The question here is at which biaxial strain in the (001) plane the density of Li2ZnSnSe4 (I-4) reaches 4.12 g/cm³, within 0.01 g/cm³. We answer it with PBE calculations in GPAW. The calculations are restricted to the following settings: -1, 0, +1 and +2 %.

A first calculation at 0 % gives a value of 4.18 g/cm³. With the value too high, the choice of the next setting follows from the fact that stretching a crystal usually lowers its density. Accordingly, +1 % is tried next, and it yields 4.15 g/cm³.

Drawing a straight line through the two most recent points gives roughly +2.0 % for the target. The closest setting we can use is +2 %, and it yields 4.12 g/cm³. The search is therefore complete after three runs.